## Choosing the share of Sr replaced by Ca that gives Sr2AsH (P4/mmm) its target density

Problem: at which share of Sr replaced by Ca does the density of Sr2AsH (P4/mmm) reach 3.4 g/cm³, to within 0.1 g/cm³? This is answered by calculations with PBEsol in VASP 6.6.1. Restrict the search to 0, 25, 50, 75 and 100 %, since these are the only settings at which runs can be carried out.

A first calculation at 50 % yields 3.6 g/cm³. The value is above the target. With a single run the direction is unknown, so we try 25 %, which gives 3.8 g/cm³. A straight line through the two latest results meets the target near 75 %, so the next run is at 75 %: 3.3 g/cm³. The result agrees with the target of 3.4 g/cm³ within the tolerance, so no further runs are needed.